Which of 11 crystals that contain carbon has an elastic constant C11 of 424.6 GPa, within 7.0 GPa? To answer this, the elastic constant C11 was calculated one candidate at a time using r2SCAN in the unnamed code. The formation energy of each candidate is already known from earlier calculations and is listed in the table below.

| candidate | structure | formation energy (eV/atom) |
|---|---|---|
| Hf2TiCN2 | P-3m1 | -1.652 |
| HfTi2C2N | I4mm | -1.337 |
| TaC | zinc blende | -0.252 |
| LiAuB2C2 | P-3m1 | -0.026 |
| TiSi2C3 | I-4m2 | -0.234 |
| NbVCS | R3m | -0.862 |
| HfTi2CN2 | P-3m1 | -1.655 |
| HfTi3C4 | P4/mmm | -1.023 |
| Hf2TaC3 | P-3m1 | -1.042 |
| TaNbC | P-3m1 | -0.673 |
| HfTa3Al2C2 | P3m1 | -0.671 |

For crystals that contain carbon, earlier results indicate that a higher formation energy usually goes together with a lower elastic constant C11. This helped in deciding which candidate to try.

1. Starting with HfTi2CN2, the elastic constant C11 comes out as 491.0 GPa.
2. The value is above the target, so the search moves to a candidate with a higher formation energy. This is HfTi2C2N, whose formation energy is -1.337 eV/atom, and it gives 515.7 GPa.
3. The value for HfTi2C2N moved away from the target instead of toward it, so the formation energy is not the whole story, and further candidates were tried. Since the result is too high, I chose a crystal with a higher formation energy next, namely TaNbC (-0.673 eV/atom), and it gives 461.3 GPa.
4. Drawing a straight line through the last two results, the target would be reached at a formation energy of about -0.225 eV/atom, so the nearest remaining candidate, TiSi2C3 (-0.234 eV/atom), was calculated next and gives 424.0 GPa.

This meets the target of 424.6 GPa within the tolerance, so the search ends with this crystal after four runs.